This section seeks the biaxial strain in the (001) plane for which Ba2ZrS4 (I4/mmm) attains a mean nearest-neighbour distance of 2.6528 Å, allowing a deviation of 0.0005 Å. The mean nearest-neighbour distance is calculated with PET-OMAD-S using UPET. Runs were possible at -1, -0.5, 0, +0.5 and +1 % only, and the discussion below is confined to these settings.

As a starting point, the calculation at 0 % gives 2.6582 Å. At -0.5 %, the calculation gives 2.6555 Å. This setting was selected because the preceding value was too high and because stretching a crystal usually moves its atoms apart. The straight line defined by the last two results crosses the target at roughly -1.00 %. The run at -1 %, the nearest setting, gives 2.6529 Å. The result agrees with the target of 2.6528 Å to within the tolerance, so no further runs are required.